**Screening crystals of space group R3m for a target band gap**

The candidates are 12 crystals of space group R3m. The goal is a band gap of 1.93 eV, within 0.20 eV. Each candidate is calculated separately with PBEsol0 in VASP. The calculations start from structures that had already been relaxed with PBE. For all candidates, the mean atomic mass is known in advance. It is listed in the following table.

| candidate | mean atomic mass (u) |
|---|---|
| Ga2AsP | 61 |
| ZnCdO2 | 52 |
| ZnHgSeS | 94 |
| KNaLi2I2Cl2 | 50 |
| LaCuAsCl | 78 |
| BaTiO3 | 47 |
| GaInAs2 | 84 |
| GeSn4Te4S | 109 |
| ZnCd2HgSe2S2 | 89 |
| CdHgSeS | 106 |
| AlFeAs2O6 | 33 |
| LaCuNCl | 63 |

Earlier results for crystals of space group R3m show that those with a higher mean atomic mass mostly have a smaller band gap. This guides the choice of candidates.

1. The search starts with AlFeAs2O6. The result is 3.68 eV.
2. This result is too high. The next candidate therefore has a higher mean atomic mass. It is Ga2AsP, with a mean atomic mass of 61 u. Its result is 2.10 eV.

The target of 1.93 eV is met by this crystal. The search stops after two runs.